Using PBEsol in VASP 6.6.1, we calculate the maximum gap near the Fermi level of 13 germanium-doped crystals one by one until one reaches 3.33 eV, within 0.10 eV.

The following table collects the distance to the site's neighbours of the candidates from earlier calculations.

```
candidate    crystal structure                      defect  mean distance to neighbours (Å)
Al7Sb3As2P2                R3m  Ge-doped, cell of 42 atoms                             2.46
AlGaO3                      Cm  Ge-doped, cell of 30 atoms                             2.04
Al2B3N5                     Cm  Ge-doped, cell of 30 atoms                             1.87
ScInN2                    R-3m  Ge-doped, cell of 28 atoms                             2.53
AlGaIn2N4                 P3m1  Ge-doped, cell of 48 atoms                             1.89
InAlSb2                  P-4m2  Ge-doped, cell of 32 atoms                             2.55
GaAlAs2                     Cm  Ge-doped, cell of 24 atoms                             2.45
GaPbBO4                   Pnma  Ge-doped, cell of 28 atoms                             1.92
AlInP2                   P-4m2  Ge-doped, cell of 32 atoms                             2.42
Al5GaAs2P4                  Cm  Ge-doped, cell of 36 atoms                             2.43
NbAsO5                  P4/nmm  Ge-doped, cell of 28 atoms                             1.74
LiBeAs                  P4/nmm  Ge-doped, cell of 24 atoms                             2.33
AlB2N3                   I-4m2  Ge-doped, cell of 30 atoms                             1.85
```

Earlier data on germanium-doped crystals show a tendency that helps here. Those with a larger distance to the site's neighbours mostly have a smaller maximum gap near the Fermi level, and the next candidate is chosen accordingly. We begin with Ge-doped AlB2N3. Its maximum gap near the Fermi level comes out as 2.92 eV. Since the result lies below the target, we turn to a crystal with a smaller distance to the site's neighbours. This is Ge-doped NbAsO5, at 1.74 Å, and it gives 3.32 eV. This is close enough to 3.33 eV, so this crystal is the answer to the search.